Which of the films that contain aluminium has the ionisation energy we are after?

Here we search for an ionisation energy of 3.19 eV, within 0.09 eV, among 10 films that contain aluminium. Candidates are calculated one at a time with PBEsol in Quantum ESPRESSO 7.5. The following table shows the mean nearest-neighbour distance for all candidates, known from earlier calculations.

```
candidate        crystal structure   film  mean nearest-neighbour distance (Å)
AlInO3(100)                   C2/m  6.3 Å                                 1.85
Al3GaInAs5(100)               Imm2  4.1 Å                                 2.42
ScAlInN3(010)                 Imm2  6.7 Å                                 2.13
AlGaBP3(010)                  Imm2  7.2 Å                                 2.15
AlGa5N6(10-10)                P31m  4.8 Å                                 1.86
NaAlGe(100)                 P4/nmm  4.2 Å                                 2.63
CaAl2O4(010)                P2_1/m  3.8 Å                                 1.92
Al3GaO6(11-20)                 R-3  7.3 Å                                 1.81
AlGaInP3(11-20)               P3m1  5.9 Å                                 2.37
AlIn2As3(100)                I-4m2  8.4 Å                                 2.54
```

To choose the next candidate, we use a trend seen in earlier results for films that contain aluminium: those with a larger mean nearest-neighbour distance mostly have a lower ionisation energy.

1. For Al3GaInAs5(100), our first candidate, the calculation gives 5.22 eV.
2. Too high. Next is NaAlGe(100), whose mean nearest-neighbour distance is larger, at 2.63 Å. Its result is 3.14 eV.

This is within the tolerance, so this crystal is the one we were looking for.